Out of 8 crystals that contain selenium, which one has a transverse speed of sound of 2.3 km/s (within 0.1 km/s)? To find out, we calculated the transverse speed of sound for the candidates one after the other, using PBEsol in GPAW.

Here is the mean atomic mass of each candidate, which is known before the search starts.

| candidate | mean atomic mass (u) |
|---|---|
| CdPbSe2 (Pmn2_1) | 119 |
| GaCuHg2Se4 (I-4) | 106 |
| Na2Ag2TeSe (P4mm) | 78 |
| Zn3CdSe2S2 (Cmm2) | 66 |
| HgSe (zinc blende) | 140 |
| GaCuSe2 (I-42d) | 73 |
| SrZrSeO2 (P4/mmm) | 58 |
| CdPbSe2 (P4/mmm) | 119 |

Earlier results for crystals that contain selenium show that those with a higher mean atomic mass mostly have a lower transverse speed of sound. We used this to guide which candidate to try.

First we calculated SrZrSeO2: 3.5 km/s. This is higher than we want, so we went to GaCuHg2Se4, whose mean atomic mass of 106 u is higher. We get 1.7 km/s. The result is too low. GaCuSe2, with a mean atomic mass of 73 u, is a candidate with a lower mean atomic mass, and it gives 2.3 km/s. Since this is within the tolerance of the target, we can stop here.